### Tuning InN (wurtzite) to a set mean nearest-neighbour distance through the biaxial strain in the (10-10) plane

This entry searches for the biaxial strain in the (10-10) plane at which InN (wurtzite) has a mean nearest-neighbour distance of 2.142 Å, within 0.001 Å. All runs use r2SCAN in VASP. Runs are available only at -4.5, -3, -1.5 and 0 %.

The search starts at -1.5 %. The result is 2.152 Å.

The value is too high, and stretching a crystal usually moves its atoms apart. So -3 % comes next. It gives 2.142 Å.

This meets the target of 2.142 Å. No further runs.